For SiSn7 (P3m1), the question is which biaxial strain in the (10-10) plane yields a density of 5.468 g/cm³ within 0.009 g/cm³. Calculations with PET-OMAD-S, carried out in UPET, provide the answer. It should be kept in mind that the calculations were restricted to -0.75, 0, +0.75 and +1.5 %.

Starting at 0 %, the result is 5.451 g/cm³.

The current value is too low, and the physics offers a clear guide here: stretching a crystal usually lowers its density. Following this, the search turns to -0.75 %, where the value is 5.497 g/cm³.

Between the adjacent settings -0.75 % and 0 %, the results enclose the target of 5.468 g/cm³, but each lies outside the tolerance, so no setting qualifies. The closest result, 5.451 g/cm³, comes from 0 %. A linear estimate puts the crossing at about -0.28 %.